This section searches 12 crystals that contain boron for one with a bulk modulus of 130 GPa, within 7 GPa, calculating one candidate at a time with LDA in CP2K.

From earlier calculations, the formation energy of every candidate is already known, as listed below.

```
candidate  structure  formation energy (eV/atom)
GaBP2          P-4m2                       -0.23
AlBSbAs         Pmm2                        0.15
BN         rock salt                        0.08
InBAsN          P3m1                       -0.21
CaB6           Pm-3m                       -0.39
B2PN            P3m1                       -0.48
B4P3N          P-43m                       -0.42
BP             P-6m2                        0.01
B2Te5           I4/m                        0.24
B4SbAs3        P-43m                        0.11
GaB3Sb2P2       Cmm2                        0.17
BAs         P6_3/mmc                        0.44
```

Earlier results for crystals that contain boron show that those with a higher formation energy mostly have a lower bulk modulus. This guides the choice of candidates.

The first candidate is B4P3N, with a bulk modulus of 200 GPa. With the value above the target, InBAsN is tried next for its higher formation energy of -0.21 eV/atom. The result is 127 GPa. With this crystal found, the search is complete after two runs.